# Search over the biaxial strain in the (001) plane for a target density of Ba2ZrSnO6 (P4/mmm)

This search looked for the biaxial strain in the (001) plane that gave Ba2ZrSnO6 (P4/mmm) a density of 6.82 g/cm³, within 0.02 g/cm³. The density was calculated with PBEsol, using Quantum ESPRESSO 7.5. We were able to run the calculations at -2.4, -1.2, 0, +1.2 and +2.4 % and at no other settings.

A first run was made at 0 %. It gave 6.71 g/cm³. At this point the value was too low. From physics, stretching a crystal usually lowers its density. Following this, -1.2 % was run next and gave 6.83 g/cm³. The result was within the tolerance, and the search ended here after two runs.